At which strain along [001] under uniaxial stress does the density of MnCoPd3Pt3 (P-4m2) reach 14.261 g/cm³, to within 0.007 g/cm³? Calculations with PBE in the unnamed plane-wave code can answer that. The search is confined to -3.6, -2.4, -1.2 and 0 %, as these are the only settings at which runs can be made.

To begin with, a calculation at 0 % yields 14.246 g/cm³. It is well established that stretching a crystal usually lowers its density. Given that the current value is too low, -1.2 % is the natural next choice, and it yields 14.283 g/cm³. The two neighbouring settings -1.2 % and 0 % straddle the target of 14.261 g/cm³, but neither result is close enough to count. The smaller miss belongs to 0 %, with 14.246 g/cm³. Joining the two results with a straight line puts the target at about -0.5 %.